# Finding the biaxial strain in the (0001) plane that gives Si3Ge4 (R3m) a chosen mean nearest-neighbour distance

In this part I wanted to find out at which biaxial strain in the (0001) plane the mean nearest-neighbour distance of Si3Ge4 (R3m) reaches 2.369 Å, within 0.002 Å. To answer this I ran calculations with Tersoff in LAMMPS 22 Jul 2025. Only -3.6, -2.4, -1.2 and 0 % could be used as settings in my runs.

I started at 0 % and got 2.396 Å.

The value so far was too high. Since stretching a crystal usually moves its atoms apart, I moved to -2.4 %, which gave 2.369 Å. Since this lies within the tolerance, I took it as the final result and stopped.